### Choice of biaxial strain in the (0001) plane for a target in-plane stress in HfTiTaN3 (P-3m1)

The question is which biaxial strain in the (0001) plane gives HfTiTaN3 (P-3m1) an in-plane stress of -5.65 GPa, allowing a deviation of 0.80 GPa. I answer it with the unnamed code, at the LDA level. Only the settings -1.5, -0.75, +0.75 and +1.5 % are open to calculation.

The run at +1.5 % comes first and gives 6.87 GPa. I next try -0.75 %, because the current value is too high and more stretching needs more tensile stress. The run gives -3.99 GPa. That moved toward the target without reaching it. I continue in the same direction to -1.5 % and get -8.15 GPa. No available setting meets the target. The neighbouring settings -1.5 % and -0.75 % give results on either side of -5.65 GPa, and neither is close enough. I report -0.75 % as the closest, with -3.99 GPa, and estimate by linear interpolation that the target would be reached at about -1.05 %.